We search for the thickness of a film with (10-10) faces that brings the minimum direct gap of ZnTe (wurtzite) to 1.57 eV ± 0.04 eV. All runs use WC in GPAW. Relaxation of the structures was done earlier with PBE, not with the method used here. The available settings are 3.8, 7.5, 11.3 and 15.1 Å. No other settings can be run.

A first calculation at 15.1 Å yields 1.43 eV. The first run used a setting at one end of the range. Its result was too low. Only settings on one side remain, so the next run uses 7.5 Å. It gives 1.75 eV. The results at 7.5 Å and 15.1 Å bracket the target. We run at 11.3 Å and get 1.56 eV. This value is within the tolerance of the target. The search took three runs in total.